Which of 12 crystals that contain lutetium has a product of resistivity and mean free path of 9.744 ×10⁻¹⁶ Ω m², within 0.400 ×10⁻¹⁶ Ω m²? Candidates are calculated one by one, using PBE in VASP 6.6.1.

Earlier calculations give the following values of Fermi velocity for the candidates.

```
candidate           mean Fermi velocity (×10⁵ m/s)
LuAl3 (Cu3Au type)                            7.05
LuAu (CsCl type)                              7.19
LuFeC2 (Amm2)                                 2.25
LuInAu2 (Heusler)                             9.01
LuAg2 (I4/mmm)                                6.58
LuB2 (P6/mmm)                                 6.83
LuTl3 (Cu3Au type)                            6.83
LuNiC2 (Amm2)                                 3.94
LuPd3 (Cu3Au type)                            4.09
LuS (rock salt)                               9.08
LuCoC2 (Amm2)                                 2.48
LuGa3 (Cu3Au type)                            8.02
```

Past results for crystals that contain lutetium suggest that a higher Fermi velocity mostly means a smaller product of resistivity and mean free path, and this is used to guide the search.

LuInAu2 was calculated first and gives 10.804 ×10⁻¹⁶ Ω m². Being too high, this points towards a higher Fermi velocity. The candidate LuS, with a Fermi velocity of 9.08 ×10⁵ m/s, gives 9.587 ×10⁻¹⁶ Ω m². That matches the target of 9.744 ×10⁻¹⁶ Ω m², so this is the crystal being looked for.